Task: among 15 crystals of three elements, find one with a volume per atom of 30.58 Å³ ± 0.80 Å³. Each candidate is calculated separately with r2SCAN+D3(BJ) in the unnamed plane-wave code.

The mean atomic mass of each candidate, known beforehand, is listed below.

```json
[
  {"candidate": "Al2TeSe", "structure": "R3m", "mean atomic mass (u)": 65},
  {"candidate": "AlInO3", "structure": "R32", "mean atomic mass (u)": 38},
  {"candidate": "TaMo3S8", "structure": "P-6m2", "mean atomic mass (u)": 60},
  {"candidate": "MoSnO5", "structure": "Amm2", "mean atomic mass (u)": 42},
  {"candidate": "CaGaC", "structure": "P4/nmm", "mean atomic mass (u)": 41},
  {"candidate": "VMo3S8", "structure": "Pm", "mean atomic mass (u)": 50},
  {"candidate": "Zn3BeSe4", "structure": "P-43m", "mean atomic mass (u)": 65},
  {"candidate": "NbV2C3", "structure": "P-3m1", "mean atomic mass (u)": 38},
  {"candidate": "CuScO2", "structure": "R-3m", "mean atomic mass (u)": 35},
  {"candidate": "Hf2Te3S", "structure": "C2/m", "mean atomic mass (u)": 129},
  {"candidate": "BiAsTe3", "structure": "C2/m", "mean atomic mass (u)": 133},
  {"candidate": "GaAuF4", "structure": "Cmmm", "mean atomic mass (u)": 57},
  {"candidate": "Mg4TeS3", "structure": "Pm", "mean atomic mass (u)": 40},
  {"candidate": "HfCdO3", "structure": "R-3", "mean atomic mass (u)": 68},
  {"candidate": "Na3V6N11", "structure": "P4bm", "mean atomic mass (u)": 26}
]
```

Among crystals of three elements, a higher mean atomic mass has mostly gone with a larger volume per atom in earlier results, and the search uses this.

We start with BiAsTe3 and obtain 32.01 Å³. Since that is too high, Hf2Te3S, with a lower mean atomic mass of 129 u, is next. Result: 30.31 Å³. That is the crystal sought. Search complete after two runs.